Worked exercise: from a list of 12 crystals of three elements, identify one with a longitudinal speed of sound of 4.800 km/s, give or take 0.100 km/s. The calculations use PBEsol in CP2K and are done one by one. The table lists the candidates together with their mean atomic masses, which are already known.

\begin{tabular}{lr}
\hline
candidate & mean atomic mass (u) \\
\hline
Cd3PbSe4 (Pm-3m) & 107.54 \\
TiGaNi2 (Heusler) & 58.74 \\
WSnO5 (Cc) & 54.65 \\
Ba3InO (Pm-3m) & 108.56 \\
RbYS2 (R-3m) & 59.62 \\
Pb4Te3Se (Pmmm) & 161.32 \\
CaPbCl4 (R-3m) & 64.85 \\
WSiO4 (I-4m2) & 45.99 \\
YTlSe2 (R-3m) & 112.81 \\
Si4Ge3C (P-43m) & 42.78 \\
ZnNi3C (Pm-3m) & 50.69 \\
HfGeO4 (P2\_1/c) & 52.52 \\
\hline
\end{tabular}

For crystals of three elements, earlier results indicate that the longitudinal speed of sound is mostly lower where the mean atomic mass is higher. We let this steer the search.

Take HfGeO4 first. Its calculated longitudinal speed of sound is 6.661 km/s. Since the value is too high, we choose Cd3PbSe4, with a higher mean atomic mass of 107.54 u, and obtain 3.750 km/s. Since the value is too low, we choose CaPbCl4, with a lower mean atomic mass of 64.85 u, and obtain 3.822 km/s. Too low, so a lower mean atomic mass is wanted. We take WSnO5 (54.65 u), which yields 4.761 km/s. So this is the crystal we were seeking, and no further candidates need be examined.